Finding the share of N replaced by As that gives AlIn2N3 (Cmc2_1) a chosen density

Using PET-MAD-S 1.6 in UPET 0.3.1, we look for the share of N replaced by As at which AlIn2N3 (Cmc2_1) has a density of 5.588 g/cm³, give or take 0.050 g/cm³. In this workflow the setting can take the values 0, 33.3, 50, 83.3 and 100 % and nothing in between.

The search begins with a run at 33.3 %, which gives 5.903 g/cm³. Since the result is too high and a single point says nothing about the direction, we add a run at 50 %, which gives 5.595 g/cm³. That is close enough to 5.588 g/cm³ to fall within the tolerance, and the search stops after two runs.